For IrRu3O8 (P2/m), the share of Ru replaced by V was sought at which the formation energy equalled −2.3081 eV/atom to within 0.0500 eV/atom. The runs used LDA in the unnamed code. Runs were possible only at the following settings: 0, 33.3, 66.7 and 100 %.

At 33.3 %, the first run gave −1.6452 eV/atom. As the value exceeded the target and one run could not show the direction, a second run was made at 0 %. It returned −1.3403 eV/atom. The previous step moved away from the target, so the search turned to 66.7 %, on the other side. This gave −1.9628 eV/atom. The direction was right but the distance too short, so 100 % was tried next and gave −2.3000 eV/atom. This met the tolerance, and no further runs were needed. In total, four runs were made.